**Minimum direct gap of GaCuO2 (R-3m) as a function of strain along [0001] under uniaxial stress**

To find the strain along [0001] under uniaxial stress that gives GaCuO2 (R-3m) a minimum direct gap of 3.41 eV (within 0.02 eV), we ran a series of HSEsol calculations in VASP 6.6.1. Structural relaxation was done separately, with PBEsol, ahead of the calculations reported here. For this question, the choice is limited to 0, +1.2, +2.4 and +3.6 %, since those are the only settings at which runs are possible.

Starting at 0 %, we obtain 3.75 eV.

Starting from an extreme setting, the first result was too high. Settings on that side are exhausted by definition, so we move inward to +1.2 %. The result there is 3.65 eV.

Fitting a straight line to the last two runs gives about +4.1 %. The nearest available setting, +3.6 %, yields 3.42 eV.

That result is close enough to the target, and the search ends.